To find which of 10 crystals of three elements reaches a band gap of 6.744 eV (within 0.100 eV), I ran HSEsol in VASP on one candidate after another. The structures were relaxed beforehand with PBEsol, not with the method used for these values. The table below gives the known mean atomic mass of each candidate.

| candidate | structure | mean atomic mass (u) |
|---|---|---|
| Mg2SiS4 | spinel | 29.3 |
| LiCuBr2 | Pmn2_1 | 57.6 |
| NaNbO3 | R3c | 32.8 |
| Ga4As3P | Amm2 | 66.8 |
| HfSiO4 | Cmmm | 45.1 |
| MnCr2O4 | I4_1md | 31.8 |
| ZnP2O6 | Cc | 24.8 |
| Zn2SeS | R3m | 60.4 |
| PdSbS | P2_13 | 86.7 |
| LaTaO4 | C2/m | 64.0 |

In earlier results for crystals of three elements, the ones with a higher mean atomic mass mostly had a smaller band gap, which is what I used here.

I started with LaTaO4, which gives 5.097 eV. The value is too low, so HfSiO4 is tried next for its lower mean atomic mass of 45.1 u. It gives 3.459 eV. That result for HfSiO4 goes against the trend, so the mean atomic mass alone doesn't decide it. I continued from this point. To bring the value up, ZnP2O6 is chosen for its lower mean atomic mass (24.8 u). Result: 6.792 eV. This crystal is the one I was searching for.